We look for a crystal among 14 crystals of three elements with a maximum zone-centre phonon frequency without LO shift of 229.20 cm⁻¹. A result within 20.00 cm⁻¹ counts. Each candidate is calculated on its own with PBEsol in the unnamed code. The table below lists the mean nearest-neighbour distance of each candidate. These values come from earlier calculations.

```
candidate     structure  mean nearest-neighbour distance (Å)
W2SiC             P-6m2                               2.2885
TaAl3Ag2           P4mm                               2.8059
CoAuSn           I4/mmm                               2.6430
CsMgBr3        P6_3/mmc                               2.8847
LiCuS          P4_2/mmc                               2.3844
WMoN2                R3                               2.1594
TiAgIr2          P4/mmm                               2.7244
Al2NiCu         Heusler                               2.5136
CoPtSi     half-Heusler                               2.3598
Ti4CN3            Pm-3m                               2.1121
AlCu2Ag            P4mm                               2.5372
Al3AuRu2         P4/mmm                               2.5705
LaScO3            P-6m2                               2.2071
NbWC                R3m                               2.1276
```

Earlier results for crystals of three elements show a trend. Those with a larger mean nearest-neighbour distance mostly have a lower maximum zone-centre phonon frequency without LO shift. I used this to choose the next candidate.

We start with AlCu2Ag. The result is 277.77 cm⁻¹. That value is too high. We move to a larger mean nearest-neighbour distance and take CoAuSn, whose mean nearest-neighbour distance is 2.6430 Å. The result is 223.26 cm⁻¹. This result is within the tolerance, so the search is over. This is the crystal we wanted.